This search runs through 14 crystals of space group P1 that contain sulfur one at a time, calculating the effective electron mass with r2SCAN in the unnamed code, until one gives 0.20 mₑ within 0.02 mₑ.

The table lists the band gap of every candidate, taken from earlier calculations.

| candidate | band gap (eV) |
|---|---|
| GeSn3Se2S6 | 2.212 |
| Mg4Se3S5 | 0.763 |
| AlGaIn2SeS5 | 1.186 |
| Ag2H6SeSO10 | 2.267 |
| TaNbS5 | 0.550 |
| Zn4Cd8Te4SeS7 | 1.196 |
| ZnCd8Hg3Se10S2 | 0.669 |
| Zn4Cd8Te4Se5S3 | 1.153 |
| Si3SnSe7S | 2.272 |
| Ge3SnSe2S6 | 2.416 |
| GaAg2BSeS3 | 1.915 |
| ZnCd4HgSe5S | 0.895 |
| AlGaIn2Se3S3 | 0.748 |
| Zn2HgS3 | 1.168 |

Among crystals of space group P1 that contain sulfur, a larger band gap has mostly gone with a larger effective electron mass in earlier results. The search uses this as a guide.

The search starts with Zn4Cd8Te4SeS7, which gives 0.14 mₑ. The value is too low. The candidate GaAg2BSeS3 has a larger band gap, 1.915 eV, and its result is 0.20 mₑ. This matches 0.20 mₑ within the tolerance. The search ends here.